**Screening crystals that contain arsenic for a target minimum direct gap**

We sought which of 9 crystals that contain arsenic has a minimum direct gap of 5.66 eV, within 0.04 eV, calculating the minimum direct gap one candidate at a time with HSE06 in VASP. Structural relaxation preceded these calculations and was done with PBEsol.

The previously known mean atomic masses of the candidates are collected in the following table.

<table>
<tr><th>candidate</th><th>mean atomic mass (u)</th></tr>
<tr><td>KTl2AsO4 (I-42m)</td><td>73</td></tr>
<tr><td>In3SbAs2 (I-4m2)</td><td>103</td></tr>
<tr><td>NiAs2 (C2/c)</td><td>70</td></tr>
<tr><td>Al4SbAs3 (Cm)</td><td>57</td></tr>
<tr><td>Al5As2P3 (I-4m2)</td><td>38</td></tr>
<tr><td>Al2GaAs2P (Imm2)</td><td>51</td></tr>
<tr><td>In8AsP7 (Fmm2)</td><td>76</td></tr>
<tr><td>Al3In2As3P2 (R3m)</td><td>60</td></tr>
<tr><td>ScAsO4 (I4_1/amd)</td><td>31</td></tr>
</table>

The choice among the candidates is guided by earlier results for crystals that contain arsenic, in which a higher mean atomic mass mostly came with a smaller minimum direct gap.

A first calculation for Al2GaAs2P gives 2.44 eV.

Being too low, this led us to a candidate with a lower mean atomic mass, namely ScAsO4 (31 u), for which the calculation gives 5.65 eV.

This crystal is therefore the one that was looked for, and the search ends after two runs.